### Finding the pressure that gives PbS (rock salt) a chosen volume per atom

For PbS (rock salt), we search for the pressure at which the volume per atom equals 24.5 Å³ within 0.2 Å³. All runs use PBEsol in the unnamed code. Only -2, -1, 0, 0.3, 0.7, 1.5, 3, 5 and 10 GPa are available as settings for the runs.

At 0.3 GPa, the first calculation yields 25.6 Å³. The current result is too high. We use the fact that pressure lowers the volume per atom and choose 0.7 GPa as the next setting. This run gives 25.4 Å³.

The last two runs, joined by a straight line, reach the target near 2.50 GPa. The run at 3 GPa, the nearest setting, returns 24.6 Å³. We accept this result, since it falls within the tolerance around the target 24.5 Å³. The search ends after three runs.